Calculations with PET-MAD-S 1.6 in UPET 0.3.1 determine at which share of Rb replaced by Cs the density of RbF (rock salt) reaches 4.46 g/cm³ within 0.04 g/cm³. The accessible settings are limited to 0, 25, 50, 75 and 100 %.

The calculation at 25 % comes first and gives 4.08 g/cm³. Too low, but with one run the direction is unknown. A second run at 50 % gives 4.27 g/cm³. A straight line through the last two runs reaches the target at about 75 %. The nearest available setting, 75 %, gives 4.45 g/cm³. This lies within tolerance, so the search stops after three runs.